**Selecting from crystals that contain magnesium by refractive index at 589 nm**

The question is this. Which of 10 crystals that contain magnesium has a refractive index at 589 nm of 6.719, within 0.100? The refractive index at 589 nm is calculated for one candidate at a time, with PBEsol in VASP 6.6.1.

The table below gives the band gap of each candidate, taken from earlier calculations.

| candidate | band gap (eV) |
|---|---|
| Mg7CdSi4 (P-43m) | 0.00 |
| MgAs4 (P2_1/c) | 0.00 |
| Mg2InAgS4 (I-42m) | 1.63 |
| Mg5CdO6 (P-6m2) | 1.74 |
| Mg2GaAgS4 (I-42m) | 2.06 |
| MgW2O6 (P-31m) | 0.00 |
| Mg2AsP7 (P1) | 0.25 |
| MgSe (zinc blende) | 2.52 |
| Mg3BeGe4P8 (C2) | 0.96 |
| CaMg2BiN (P4/mmm) | 0.00 |

The choice is guided by a trend. For crystals that contain magnesium, those with a larger band gap mostly show a lower refractive index at 589 nm.

The first candidate is MgSe. Its refractive index at 589 nm comes out as 2.454. Too low. We move to a smaller band gap and select Mg7CdSi4, with 0.00 eV. There the value is 6.663. This is the crystal we were looking for.